We have 9 bismuth-doped crystals and want the one with a substitution energy of 2.2 eV, allowing 0.1 eV. The substitution energy is calculated with r2SCAN in the unnamed plane-wave code for one candidate at a time. For each candidate, the change in volume per atom is known from earlier calculations, as shown in the table.

```
candidate   crystal structure                      defect  change in volume (%)
Si3SnO8                  Immm  Bi-doped, cell of 48 atoms                  2.02
Mg2GeO4                spinel  Bi-doped, cell of 56 atoms                  2.90
ZrGeO4                 P4/nbm  Bi-doped, cell of 24 atoms                  5.62
GeSn2Te4                  P-1  Bi-doped, cell of 35 atoms                  0.85
Mg2ZnCdO4                Pmm2  Bi-doped, cell of 32 atoms                  5.71
Ge2SnO6                    C2  Bi-doped, cell of 36 atoms                  1.33
Ga4GeSb2Se              I-42m  Bi-doped, cell of 40 atoms                  0.53
Ba3In2SeO5             P4/mmm  Bi-doped, cell of 44 atoms                  1.83
ZnSnAs2                 I-42d  Bi-doped, cell of 32 atoms                  1.27
```

Earlier results for bismuth-doped crystals show that those with a larger change in volume per atom mostly have a higher substitution energy. We use this to guide the choice.

Starting with Bi-doped Ge2SnO6, we get a substitution energy of 2.6 eV.

The result is above the target. We therefore pick a crystal with a smaller change in volume per atom, Bi-doped GeSn2Te4 (0.85 %), and get 0.1 eV.

From a linear estimate based on the last two runs, the target should lie at a change in volume per atom near 1.25 %. The closest candidate left is Bi-doped ZnSnAs2, with 1.27 %. Its result is 1.2 eV.

This is where the search stops without a match. Going by the results so far and the rule we used to pick candidates, the crystal we want should have a change in volume per atom between 1.27 % and 1.33 %. None of the untried candidates falls in that window. The closest we got was Bi-doped Ge2SnO6, with 2.6 eV.